Locating the thickness of a film with (11-20) faces at which GaSb (wurtzite) attains a prescribed ionisation energy

For GaSb (wurtzite), the aim is to find the thickness of a film with (11-20) faces at which the ionisation energy comes to 5.132 eV within 0.020 eV. Calculations with PBEsol, carried out in GPAW 26.7.0, settle the matter. The search is confined to the settings 4.3, 6.5, 8.6 and 10.8 Å, since these are the only ones at which a run can be made.

At 6.5 Å, the starting point, the result is 4.972 eV.
As the result is too low and one run is not enough to tell the direction, we try 10.8 Å next, which gives 4.743 eV.
Going the other way, since the last step led away from the target, we try 4.3 Å and obtain 5.133 eV.
That is close enough to 5.132 eV, so no further run is needed.